The task is to find, among 8 crystals of three elements, one whose band gap is 0.8 eV to within 0.1 eV. Each candidate is calculated separately with r2SCAN in VASP 6.6.1. The structures used here come from an earlier relaxation with PBE.

The mean atomic mass of every candidate is already known and is listed below.

```
candidate          mean atomic mass (u)
HfSiO4 (P2_1/m)                   45.10
TiSn3S8 (R-3m)                    55.04
MgGa2Sb2 (R-3m)                   81.45
ZrWN2 (P-6m2)                     75.77
B2SbAs (P-4m2)                    54.58
BaRu2Bi2 (I4/mmm)                151.49
BiFeO3 (R3m)                      62.56
MnCo2Pd (P4mm)                    69.81
```

For crystals of three elements, earlier results show that mean atomic mass and band gap mostly move in opposite directions: a higher mean atomic mass usually means a smaller band gap. The choice follows from this. The first candidate is MnCo2Pd, with a band gap of 0.0 eV. The result is below the target. We therefore turn to a crystal with a lower mean atomic mass, namely TiSn3S8 (55.04 u), and obtain 0.8 eV. This crystal meets the target of 0.8 eV within the tolerance, so it is the one we wanted.